Question: which of 12 crystals of space group R3m has a density of 3.4 g/cm³, within 0.3 g/cm³? The density is calculated with PET-OMAD-S in UPET, one candidate at a time. Already known for every candidate is its mean atomic mass:

```
candidate    mean atomic mass (u)
AlN                         20.49
Ti2Ta2NbC5                  61.06
PtPbTeSe                   152.21
ZnSnN2                      53.03
Mg4SnTe4Se                  80.53
Ta3Nb2C5                    78.87
Mg3Zn4HgS8                  49.47
In5As2PN2                   78.29
MgAlIn3CdS8                 54.62
Si3Ge2Sn3                   73.21
CdSnSb2                    118.66
AgPtIr3                    175.92
```

In earlier results for crystals of space group R3m, mean atomic masses and densities mostly rise together. A higher mean atomic mass thus suggests a higher density. The first candidate is Ta3Nb2C5. Its density comes out as 10.2 g/cm³. To lower the result, the next crystal has a lower mean atomic mass: AlN, 20.49 u, giving 3.2 g/cm³. This is the crystal sought, and the search stops here after two runs.